We look for the biaxial strain in the (001) plane that brings the volume per atom of W (bcc) to 15.928 Å³. A deviation of 0.030 Å³ is allowed. The method is PBE, in Quantum ESPRESSO 7.5. The available settings are -3, -2, -1 and 0 %, and no others.

At 0 %, the first run gives 16.102 Å³. The current value is too high. Physics tells us that stretching a crystal usually gives it more volume. This points to -1 %, which gives 15.912 Å³. This is within the tolerance. The search ends. To hit 15.928 Å³ exactly, interpolation suggests a setting of about -0.92 %.